### Screening crystals of space group P6_3mc for a chosen value of the minimum direct gap

Among 11 crystals of space group P6_3mc, the aim is to find one with a minimum direct gap of 2.784 eV, within 0.100 eV, calculating one candidate at a time with r2SCAN in GPAW 26.7.0.

From earlier calculations, the volume per atom is available for every candidate. These values appear in the table that follows.

```
candidate	volume per atom (Å³)
K6ZnS4	28.505
H4NF	9.910
RbCdI3	42.781
MgS	22.697
Zn3SeS2	20.452
SiGe	21.442
Zn2TeS	23.733
KSnP	29.461
HgZnTe2	31.811
NaSnSb	31.758
ZnCdSe2	25.587
```

As earlier results for crystals of space group P6_3mc show, those with a larger volume per atom tend to have a smaller minimum direct gap, which serves as a guide in choosing candidates.

Starting with Zn2TeS, the calculation gives 0.802 eV. Too low a result points to a smaller volume per atom, and H4NF, at 9.910 Å³, is calculated next, yielding 6.916 eV. Linear estimation from the last two results gives a volume per atom of about 19.252 Å³. Of the remaining crystals, Zn3SeS2, at 20.452 Å³, lies nearest, and it yields 2.222 eV. After three runs, the search ends without a match. Going by the results so far and the rule that guided the search, the wanted crystal should have a volume per atom between 9.910 Å³ and 20.452 Å³, yet none of the untried candidates falls in that range. The closest result was that of Zn3SeS2, with 2.222 eV.